We searched 12 crystals of four elements for one with an effective electron mass of 0.390 mₑ, within 0.020 mₑ, computing the effective electron mass of each candidate in turn with LDA in Quantum ESPRESSO. For each candidate the band gap is already known from earlier calculations:

| candidate | structure | band gap (eV) |
|---|---|---|
| GaInCdTe4 | I-4 | 0.85 |
| YBiCl2O2 | P4mm | 2.83 |
| SrCaHf2O6 | P4/mmm | 3.72 |
| K5AuAsP | P6_3mc | 0.51 |
| Ba2ZrPbO6 | I4/m | 2.43 |
| Li2TaSbO6 | R3 | 3.23 |
| Mg2CdHg2S5 | I-4m2 | 0.78 |
| Nb2Fe2SbAs | P-4m2 | 0.43 |
| LiYS2O8 | Amm2 | 4.96 |
| CsKH2F4 | I422 | 6.29 |
| La2AlGaO6 | C2/m | 3.89 |
| Sr2HfPbO6 | Amm2 | 1.01 |

Earlier results for crystals of four elements show that those with a larger band gap mostly have a larger effective electron mass, which guides the choice among these candidates.

1. We started with La2AlGaO6, which gives 0.659 mₑ.
2. Too high, so a smaller band gap was needed next. Ba2ZrPbO6, with a band gap of 2.43 eV, yields 0.379 mₑ.

This is within the tolerance, so the crystal sought has been found after two runs.